Searching crystals that contain arsenic for a wanted maximum atomic spin moment

Among 9 crystals that contain arsenic, which one has a maximum atomic spin moment close to 0.730 μB? We accept anything within 0.100 μB. Each run is a PBE calculation in CP2K 2026.2. Before these calculations, the crystal structures had been relaxed. The method for that was PBEsol. The table below lists the density of states near the Fermi level for each candidate. These values come from earlier calculations.

```
candidate,structure,DOS within 0.2 eV of the Fermi level (states/eV per atom)
Ca3TiAs2C,P-6m2,1.05
Ti4MoAs4C,P3m1,0.93
LuCrAsS,P4/nmm,0.25
SrCo2As2,I4/mmm,0.66
CdCoAs,P4/nmm,0.53
Mn2AlAs3,P-6m2,0.55
VMnAs,P4/nmm,0.93
CrAs,NiAs type,0.55
MnRuAs,P-62m,0.41
```

Earlier results give us a hint for crystals that contain arsenic. Those with a higher density of states near the Fermi level mostly have a smaller maximum atomic spin moment. We let this guide the choice.

We start with CrAs. The result is 2.880 μB. The result is too high, so the next density of states near the Fermi level should be higher. Ti4MoAs4C has 0.93 states/eV per atom. It gives 0.668 μB. This is close enough to 0.730 μB. So this crystal is the one we wanted.